### Pt (fcc): which isotropic strain gave the volume per atom we were after

We used the unnamed code with r2SCAN to work out which isotropic strain gave Pt (fcc) a volume per atom of 14.87 Å³, allowing 0.07 Å³ either way. Only the settings -3, -2.5, -2, -1.5, -1, -0.5 and 0 % are admissible for the calculations.

We started at 0 % and got 15.31 Å³. Since a stretched lattice has more volume per atom, and our value was too high, we went to -0.5 % next. It came out at 15.08 Å³. The linear estimate from the last two runs put the target at about -0.96 %, so we went to -1 %, the nearest available setting. That gave 14.86 Å³. That was within the tolerance, so we stopped there.